The question here is which of 16 crystals that contain zirconium reaches a minimum direct gap of 3.45 eV, within 0.10 eV. Candidates are calculated one after the other with AM05, using SIESTA 5.4.2. Earlier calculations give the mean nearest-neighbour distance for every candidate, as shown in the following table.

| candidate | mean nearest-neighbour distance (Å) |
|---|---|
| ZrTiO4 (I-4m2) | 1.98 |
| Ba2ZrTiO6 (P4mm) | 2.14 |
| MgZrS3 (Cm) | 2.48 |
| Mg2ZrSnO6 (P4/mmm) | 2.19 |
| ZrPtGe (half-Heusler) | 2.66 |
| BaSrZr2O6 (P4/mmm) | 2.24 |
| ZrHfTiSiO8 (I-4) | 1.82 |
| Zr3HfS8 (P1) | 2.52 |
| ZrSiO4 (Cmmm) | 1.86 |
| Zr3HfO8 (P-4m2) | 2.07 |
| ZrHfTiSiS8 (I-4) | 2.30 |
| PbZrO3 (cubic perovskite) | 2.25 |
| Sr2ZrPbO6 (P4/mmm) | 2.25 |
| ZrC (P6_3mc) | 2.18 |
| Mg2ZrGeO6 (R3) | 1.97 |
| ZrTi3O8 (P2) | 1.89 |

Among crystals that contain zirconium, earlier results suggest that the minimum direct gap mostly falls as the mean nearest-neighbour distance rises. The search uses this to choose the next candidate.

The search begins with Mg2ZrSnO6, which gives 0.97 eV. Too low, so the next choice is ZrHfTiSiO8, whose mean nearest-neighbour distance is smaller (1.82 Å). The result is 3.43 eV. It matches the target of 3.45 eV, so the search ends here.